Calculations with PBEsol in the unnamed code, carried out for one candidate at a time, are used to find which of 15 crystals of space group C2/m has a formation energy of −1.13 eV/atom within 0.09 eV/atom. Each candidate's mean nearest-neighbour distance has been determined in earlier calculations. The values are as follows.

| candidate | mean nearest-neighbour distance (Å) |
|---|---|
| Ta5Sb2As2 | 2.6737 |
| HgSn2Pb3Te6 | 3.1178 |
| W2MoSi6 | 2.5909 |
| Ta2Cl | 2.5759 |
| Sc3In2N5 | 2.2312 |
| Ba3IrO6 | 2.1383 |
| TiTa2CrW2 | 2.6731 |
| PbSbS2Br | 2.7175 |
| Sr2Nb2O7 | 1.9611 |
| Nb2Te3 | 2.7721 |
| TiTa2Nb2N5 | 2.1260 |
| NaGa8Pd | 2.5934 |
| YSc4N5 | 2.2167 |
| Ge4Sn | 2.4907 |
| Rb4FeAgF8 | 2.2669 |

Earlier calculations on crystals of space group C2/m indicate that mean nearest-neighbour distance and formation energy mostly rise together: a larger mean nearest-neighbour distance usually accompanies a higher formation energy. The candidates are chosen accordingly. The initial calculation, for HgSn2Pb3Te6, yields −0.28 eV/atom. A result above the target calls for a crystal with a smaller mean nearest-neighbour distance. The next candidate, Nb2Te3 (2.7721 Å), gives −0.47 eV/atom. As the result exceeds the target, the next candidate has a smaller mean nearest-neighbour distance. This is Ta2Cl, at 2.5759 Å, which gives −0.11 eV/atom. The calculation for Ta2Cl contradicts the rule of thumb, moving the result away from the target. Other factors besides the mean nearest-neighbour distance play a role, and the search continues. Since the result is too high, Sc3In2N5 is chosen next for its smaller mean nearest-neighbour distance (2.2312 Å). Its calculation yields −1.13 eV/atom. The result matches the target of −1.13 eV/atom within the tolerance, so this is the crystal that was looked for.